Task: find the biaxial strain in the (100) plane at which the volume per atom of ZnCd2Se2S (Cm) reaches 25.024 Å³ within 0.040 Å³, using PBEsol calculations in Quantum ESPRESSO 7.5. The calculations can be run at -2, -1, 0, +1 and +2 % and at no other setting.

At -1 %: 24.787 Å³.

Because stretching a crystal usually gives it more volume, a value that is too low calls for 0 %. Result: 25.003 Å³. This is within the tolerance of the target, so the search ends.